## Finding the biaxial strain in the (111) plane that gives CdTe (zinc blende) a target volume per atom

Using LDA in CP2K 2026.2, we looked for the biaxial strain in the (111) plane at which the volume per atom of CdTe (zinc blende) equals 34.437 Å³ to within 0.040 Å³. Because runs can only be done at 0, +0.75, +1.5 and +2.25 %, the question has to be settled at one of these settings.

The search begins at 0 %, where the value is 33.552 Å³. Our current value is too low. Physics points the way here: stretching a crystal usually gives it more volume. Following that, we moved to +1.5 % and obtained 34.133 Å³. A linear estimate based on the last two runs suggests about +2.28 %, so the next run is at +2.25 %, which comes out at 34.425 Å³. That is close enough to the target of 34.437 Å³, and no further runs are needed.